For Li2FeO3 (Cmc2_1), we look for the biaxial strain in the (100) plane at which the minimum direct gap equals 0.883 eV to within 0.006 eV. Each run uses LDA+U in GPAW. Structures used here come from earlier relaxations with PBEsol. Runs are possible only at -1, 0, +1 and +2 %, so the answer is limited to these settings.

We start at 0 % and obtain 0.852 eV.

Too low, but a single run does not tell us the direction. At +2 % the result is 0.922 eV.

A linear estimate from the last two runs puts the target near +0.9 %. We run at +1 %, the closest available setting, and obtain 0.887 eV.

With this, the target is met and the search is complete.

Every run described above appears in the following table, in order of execution.

| strain (%) | minimum direct gap (eV) |
|---|---|
| 0 | 0.852 |
| 2 | 0.922 |
| 1 | 0.887 |